At which biaxial strain in the (001) plane does the mean nearest-neighbour distance of AgBi2S3Cl (P2_1/m) come to 2.7004 Å, within 0.0004 Å? I used PET-OMAD-S calculations in UPET to find out. Only the settings -2, -1, 0, +1 and +2 % are open to calculation here.

The first run, at 0 %, gives 2.6873 Å. That is too low, and one run does not show which way to go, so I made a second run at -1 %. It gives 2.6994 Å. The last step went the right way but not far enough, so I ran -2 %, further on. It gives 2.7005 Å. I accepted this value, since it lies within the tolerance, and made no further runs. Interpolated between the runs, the value of exactly 2.7004 Å lies at about -1.91 %.